Using PBE in CP2K, we calculate the band gap of 13 crystals that contain scandium one by one until one comes within 0.200 eV of 4.276 eV.

Here are the candidates with their known mean atomic mass:

| candidate | mean atomic mass (u) |
|---|---|
| MgSc6CdC2 (Fm-3m) | 43 |
| Rb2ScTa2O8 (P4/mmm) | 54 |
| Sc2Ge2O7 (C2/c) | 32 |
| Sc4InN5 (R3m) | 36 |
| Sc2TiBiO6 (R32) | 44 |
| Sc2HfGeO7 (Cmc2_1) | 41 |
| Y2ScAlO6 (P4/mmm) | 35 |
| ScAl2GaO6 (R3) | 26 |
| LaSc2F9 (Cmmm) | 33 |
| ScAl2InN4 (P2/m) | 34 |
| Sc2AgS4 (I4/mmm) | 47 |
| BaScInSi2 (Cmmm) | 71 |
| Sc3Ru2 (P6_3/m) | 67 |

To choose among the candidates, we lean on earlier results for crystals that contain scandium. In those, a higher mean atomic mass mostly came with a smaller band gap.

First up is Sc4InN5, with a band gap of 1.803 eV.

Since that falls short, we go for a lower mean atomic mass. ScAl2GaO6, with a mean atomic mass of 26 u, gives 4.369 eV.

This is close enough to the target of 4.276 eV, so the search ends with this crystal after two runs.